The task is to find the biaxial strain in the (001) plane at which AlBAs2 (P-4m2) has a mean nearest-neighbour distance of 2.2334 Å, within 0.0020 Å. Calculations with r2SCAN, run in GPAW, provide the answer. The available runs cover -1, 0, +1 and +2 % and nothing in between.

A first run at 0 % returns 2.2230 Å. The value so far is too low. Since stretching a crystal usually moves its atoms apart, the next setting to try is +1 %, which gives 2.2344 Å. The value meets the target of 2.2334 Å within the tolerance. The search is complete after two runs.